A target band gap among crystals of space group R-3c

The question: which of 9 crystals of space group R-3c has a band gap of 5.04 eV, within 0.10 eV? The band gap is calculated with PBEsol in GPAW, for one candidate at a time. The calculations used structures already relaxed with a different method, PBE.

The mean atomic mass of each candidate is known in advance. Here it is.

| candidate | mean atomic mass (u) |
|---|---|
| YAlO3 | 33 |
| CaCO3 | 20 |
| LiNbO3 | 30 |
| Sr3ZnPtO6 | 56 |
| GaF3 | 32 |
| Sr3MgPtO6 | 53 |
| AlInSe3 | 76 |
| InF3 | 43 |
| AlF3 | 21 |

Earlier results for crystals of space group R-3c show a pattern. Those with a higher mean atomic mass mostly have a smaller band gap. This guides our choice.

Start with Sr3ZnPtO6. The calculated band gap is 2.40 eV.

The result is below the target. We move to YAlO3, with a lower mean atomic mass of 33 u. Its result is 4.98 eV.

That is the crystal we wanted. It took two runs.